Using WC in SIESTA, we went through 10 films with (100) faces one candidate at a time, looking for one with an ionisation energy of 5.25 eV, within 0.06 eV. The crystal structures had been relaxed with PBEsol before these calculations.

For reference, the table below lists the band gap of each candidate, taken from earlier calculations.

| candidate | crystal structure | film | band gap (eV) |
|---|---|---|---|
| Ca4As2O(100) | I4/mmm | 4.5 Å | 1.7 |
| Hg5SeS4(100) | I-4m2 | 6.3 Å | 1.1 |
| BiSbSe3(100) | Pnma | 11.6 Å | 1.0 |
| AlB2N3(100) | I-4m2 | 8.1 Å | 1.5 |
| MgTaNbO6(100) | P-42_1m | 9.5 Å | 2.7 |
| MgGeO3(100) | C2/m | 21.3 Å | 1.9 |
| Y10S2O13(100) | – | 11 Å, S at the surface | 2.2 |
| AlInO3(100) | C2/m | 18.9 Å | 2.4 |
| LiSiNO(100) | Pca2_1 | 5.2 Å | 3.6 |
| ZnO(100) | P4_2/mnm | 8.3 Å | 1.4 |

For films with (100) faces, earlier results indicate that the ionisation energy is mostly higher where the band gap is larger. We rely on this when choosing candidates.

We begin with LiSiNO(100), whose ionisation energy comes out at 5.92 eV. Since the value is too high, the next candidate should have a smaller band gap. We chose MgTaNbO6(100), with 2.7 eV, and found 7.77 eV. Contrary to the rule of thumb, MgTaNbO6(100) takes us further from the target. The band gap evidently does not decide everything, and the search goes on. Since the value is too high, the next candidate should have a smaller band gap. We chose Hg5SeS4(100), with 1.1 eV, and found 5.46 eV. A linear estimate from the two latest results points to a band gap around 1.0 eV, and BiSbSe3(100) (1.0 eV) is the nearest candidate still left. It gives 5.26 eV. That result lies within the tolerance, which makes this crystal the one sought. The search took four runs in total.